For BN (P6_3/mmc), I searched for the biaxial strain in the (0001) plane that gives a volume per atom of 9.512 Å³, within 0.030 Å³. The runs used GFN1-xTB in tblite. The settings available to me are -2, -1, 0, +1 and +2 %, and nothing in between.

The first run, at 0 %, gives 9.190 Å³. Right now the value is too low. Since stretching a crystal usually gives it more volume, I moved to +1 %. The value there is 9.349 Å³. A linear estimate through the last two runs points to about +2.0 %. +2 % is the nearest setting available, and it gives 9.499 Å³. That is close enough to the target of 9.512 Å³, and I stopped there.